### Searching crystals that contain germanium for a chosen minimum direct gap

There are 10 crystals that contain germanium to choose from, and the one wanted has a minimum direct gap of 1.88 eV, to within 0.20 eV. Its minimum direct gap is found by calculations with LDA in VASP 6.6.1, done for one candidate after another. The formation energy of each candidate is already known from earlier calculations and is listed in the table below.

| candidate | formation energy (eV/atom) |
|---|---|
| ZrHfSiGeO8 (I-4m2) | -3.291 |
| SiGe3 (P-4m2) | 0.013 |
| CdGe2SnO7 (C2) | -1.863 |
| ZnGe2SnO7 (C2) | -1.901 |
| Mg2SiGeO6 (R3) | -2.871 |
| ZrSi4GeN8 (R3m) | -1.093 |
| TiGeO4 (Cmmm) | -2.769 |
| Si5GeN8 (Pm) | -1.278 |
| MgGeS3 (R-3) | -0.791 |
| SiGeN2O (Cc) | -1.423 |

For crystals that contain germanium, previous calculations suggest that a higher formation energy usually goes together with a smaller value of the minimum direct gap. The search made use of this trend.

Starting with ZnGe2SnO7, the minimum direct gap comes out as 2.19 eV.

The value is too high. The next choice is therefore CdGe2SnO7, which has a higher formation energy of -1.863 eV/atom, and its result is 2.00 eV.

This matches the target of 1.88 eV within the tolerance, so the search among the crystals ends here.